At what pressure does the minimum optical phonon frequency of Mg2Sn (antifluorite) reach 198.4 cm⁻¹, within 0.6 cm⁻¹? To be settled by PBEsol calculations in VASP 6.6.1. Possible settings for the runs: 0, 0.5, 1 and 1.5 GPa only.

Began at 0.5 GPa and got 194.4 cm⁻¹. That is below the target. With only one point the direction is unclear, so a second run at 1 GPa, giving 198.2 cm⁻¹. Inside the tolerance, so search finished. Total: two runs.